At which biaxial strain in the (0001) plane does Si3GeO8 (P321) have a strain normal to the plane of -0.228 %, to within 0.050 %? We address this with PBEsol calculations in GPAW. Calculations could be carried out at -2, -1, +1 and +2 % and at no other settings.

A first calculation at -2 % returns 0.541 %. The result so far is too high. It is known that a crystal that is stretched in a plane usually gets thinner across it. The next run therefore uses +1 %. It gives -0.245 %. The result falls within the tolerance. In total, the search took two runs. An interpolation between the runs places an exact value of -0.228 % near +0.94 %.